Which of 14 crystals of space group C2/m that contain oxygen has a volume per atom of 16.412 Å³, within 0.400 Å³? The candidates were calculated one at a time with SevenNet-0 in SevenNet to answer this. For every candidate, the table below gives the mean atomic mass, which was known beforehand.

```
candidate,mean atomic mass (u)
Si2GeSnO8,31.29
In3Ag5O4,78.98
Si2GePbO8,38.67
LaTa3O9,63.52
HfSiO4,45.10
Bi4PIO4,105.78
Hf3SiO8,57.63
Sr2ZrPbO6,56.97
Na2MgGeO4,25.86
Bi4PClO4,96.63
La2YCu3O6,54.45
Cr2GaAuO4,54.34
LuTaO4,69.99
Bi4PBrO4,101.08
```

Among crystals of space group C2/m that contain oxygen, a higher mean atomic mass has mostly gone along with a larger volume per atom in earlier results, which served as a guide in this search.

1. Starting with Bi4PIO4, the calculation yields 19.776 Å³.
2. Being too high, the result leads to In3Ag5O4, a candidate with a lower mean atomic mass of 78.98 u. Its calculation gives 19.575 Å³.
3. To bring the value down, the search moves to a lower mean atomic mass and takes Hf3SiO8 (57.63 u), which gives 11.468 Å³.
4. A linear estimate from the two latest results places the target near a mean atomic mass of 70.65 u, so LuTaO4, whose mean atomic mass of 69.99 u is the closest among those remaining, is next. It gives 14.953 Å³.

After four runs, the search closes without finding the crystal. The rule that guided it, applied to the values obtained, calls for a mean atomic mass from 69.99 u to 78.98 u, but no remaining candidate has a mean atomic mass in that range. The closest value came from LuTaO4, which gave 14.953 Å³.